# Minimum direct gap among crystals that contain tellurium

Which of 12 crystals that contain tellurium has a minimum direct gap of 2.9 eV, within 0.1 eV? Candidates are calculated one by one with HSE06 in VASP 6.6.1. The crystal structures used here had been relaxed with PBEsol.

Mean atomic mass is already known for all candidates:

| candidate | mean atomic mass (u) |
|---|---|
| Pb8Te7S (Pmmm) | 161.4 |
| Pb3TeSeS (P3m1) | 143.4 |
| Nb2Te2O9 (Fdd2) | 45.0 |
| Ca2TeSe (P4/mmm) | 71.7 |
| Na2Te (antifluorite) | 57.9 |
| Pb3Te2Se (P-3m1) | 159.3 |
| Cd5HgTeSe5 (P3m1) | 107.1 |
| ZnCdHg2Te4 (P-42m) | 136.2 |
| Cs2TeI6 (Fm-3m) | 128.3 |
| Bi2Sb2Te3S3 (Cm) | 114.0 |
| Tl2HgSiTe4 (I-42m) | 143.5 |
| NaMgCuTe2 (P-4m2) | 73.2 |

The choice follows a trend seen before in crystals that contain tellurium. A higher mean atomic mass there mostly means a smaller minimum direct gap.

The first crystal calculated is Nb2Te2O9, with a minimum direct gap of 4.2 eV.

The result is above target, so Cd5HgTeSe5, with a higher mean atomic mass of 107.1 u, is next. It gives 0.6 eV.

Linear estimate: mean atomic mass near 67.4 u. Ca2TeSe, at 71.7 u, is nearest among those left and gives 2.4 eV.

Line through the last two results: mean atomic mass ≈ 61.9 u. Nearest candidate left is Na2Te at 57.9 u. It gives 2.9 eV.

Match found after four runs: this is the crystal that was sought.